Using FLEUR with PBE, we search for the biaxial strain in the (010) plane that gives Cs3Rb2KBr3Cl3 (Cmm2) a band gap of 4.10 eV, accepting any result within 0.01 eV of this value. The setup permits computations at 0, +1.2, +2.4 and +3.6 %, and no further settings are included in the series.

Starting at 0 %, we obtain 4.24 eV. The extreme setting used in the first run produced a value that was too high, which leaves only one side of the range open. The run with +1.2 % follows and gives 4.17 eV.

A linear estimate based on the two latest runs puts the target near +2.4 %. Running at +2.4 %, the nearest available setting, we obtain 4.10 eV. The result therefore agrees with the target of 4.10 eV within the tolerance, and no further runs are needed.